**Finding the strain along [100] under uniaxial stress that gives LaSO (Cmce) a set uniaxial stress**

At which strain along [100] under uniaxial stress does LaSO (Cmce) reach a uniaxial stress of -1.4 GPa, within 0.2 GPa? r2SCAN calculations in the unnamed plane-wave code answer this. The available settings are -1.5, -0.75, +0.75 and +1.5 %, and no others.

The run at -0.75 % comes out at -0.9 GPa. Because more stretching needs more tensile stress, a value that is too high calls for -1.5 %. Result: -1.7 GPa. Result: no setting found. -1.4 GPa falls between the values for -1.5 % and -0.75 %. Closest: -1.5 % (-1.7 GPa). Straight-line estimate: about -1.22 %.